# Finding the biaxial strain in the (0001) plane at which SiGe (wurtzite) reaches a target minimum direct gap

The target for SiGe (wurtzite) is a minimum direct gap of 0.421 eV, within 0.020 eV. The setting to find is the biaxial strain in the (0001) plane, and PBEsol calculations in Quantum ESPRESSO are used for it. Only a fixed set of settings can be run here: -2.4, -1.6, -0.8 and 0 %.

A first run at −2.4 % comes out at 0.835 eV.

Too high on the first run, at the edge of the range. Only one direction is left to search. With −1.6 %, the result is 0.692 eV.

A straight line through the last two runs reaches the target at about −0.08 %. The nearest available setting is 0 %, which gives 0.410 eV.

This meets the target, and we stop.